This section describes a search for the biaxial strain in the (001) plane that brings the Poisson's ratio of Ge (diamond) to 0.239, within a tolerance of 0.002. All runs used PBEsol in Quantum ESPRESSO. Only the settings -2.4, -1.2, 0, +1.2 and +2.4 % are accessible in these calculations.

A first run at 0 % gives 0.213. Because the value is too low and one run gives no direction, we made a second run at -1.2 %. This yields 0.225. The linear estimate based on the last two runs is about -2.6 %. At -2.4 %, the nearest setting available, the result is 0.239. That result lies within the tolerance, so the search stops after three runs.